For GeO2 (rutile), the thickness of a film with (100) faces that gives an electron affinity of 6.044 eV, within 0.010 eV, is sought with rSCAN calculations in VASP. Structures were relaxed beforehand with PBEsol. Runs can be made at 6.6, 8.9, 11.1 and 13.3 Å and at no other settings.

A first calculation at 13.3 Å yields 6.271 eV. The first run used the extreme setting and gave a value that is too high, so only settings on one side remain. The next is 8.9 Å, which gives 6.148 eV.

The last step went the right way but not far enough. At 6.6 Å, further on, the result is 6.048 eV. The result lies within tolerance, and the search is complete after three runs.